We search for the biaxial strain in the (001) plane that brings the Debye temperature of Mg2ZnO3 (I4/mmm) to 724.17 K ± 2.00 K. All runs use PBEsol in Quantum ESPRESSO 7.5. Runs are possible only at 0, +0.75, +1.5 and +2.25 %.

First run: 0 %, giving 733.70 K. The search started at an end of the range. That result is too high. The remaining settings all lie on one side. We run +1.5 % next and obtain 713.08 K. From a straight line through the last two points, the target lies at about +0.69 %. The run at +0.75 % gives 723.75 K. The result meets the target of 724.17 K within the tolerance. The search ends after three runs.